We looked for a maximum zone-centre phonon frequency without LO shift of 235 cm⁻¹, within 20 cm⁻¹, among 14 crystals that contain yttrium. One candidate at a time was calculated with r2SCAN in VASP.

The bulk modulus of each candidate is known from earlier calculations and is listed below.

```
candidate     structure  bulk modulus (GPa)
YPb3         Cu3Au type               54.62
YSn3         Cu3Au type               63.87
YN            rock salt              170.06
YB2              P6/mmm              167.03
YSb           rock salt               63.60
YAs           rock salt               81.36
YAg           CsCl type               71.92
YSc2N3            P-3m1              193.78
YBi           rock salt               58.70
YSe           rock salt               85.03
YZrHf2             Pmm2               82.80
YMg           CsCl type               44.22
YInPd      half-Heusler               80.76
YP            rock salt               89.31
```

The search is guided by a trend seen in earlier results for crystals that contain yttrium. In these, a higher bulk modulus is mostly accompanied by a higher maximum zone-centre phonon frequency without LO shift.

For the first candidate, YB2, the maximum zone-centre phonon frequency without LO shift came out as 614 cm⁻¹.

To lower the result, the next candidate needed a lower bulk modulus. YBi, with 58.70 GPa, gave 139 cm⁻¹.

The last two results define a straight line that reaches the target at a bulk modulus of about 80.59 GPa. The nearest remaining candidate, YInPd with 80.76 GPa, gave 154 cm⁻¹.

Since the value was below the target, we chose a crystal with a higher bulk modulus. The choice was YP, at 89.31 GPa, which gave 237 cm⁻¹.

It is therefore the crystal that was looked for. The search required four runs.